Which biaxial strain in the (010) plane yields a volume per atom of 10.60 Å³ (within 0.02 Å³) for ZrNb3O8 (Cmmm)? We answer with PBEsol calculations in Quantum ESPRESSO 7.5. Runs are possible at 0, +1.2, +2.4 and +3.6 %, and at no other setting.

A first run at 0 % returns 10.28 Å³. We know that stretching a crystal usually gives it more volume. With the current value too low, this points to +1.2 %, which yields 10.43 Å³. A straight line through the last two runs reaches the target at about +2.6 %. The nearest available setting, +2.4 %, gives 10.59 Å³. That is close enough to the target 10.60 Å³, and the search ends. It takes three runs in total.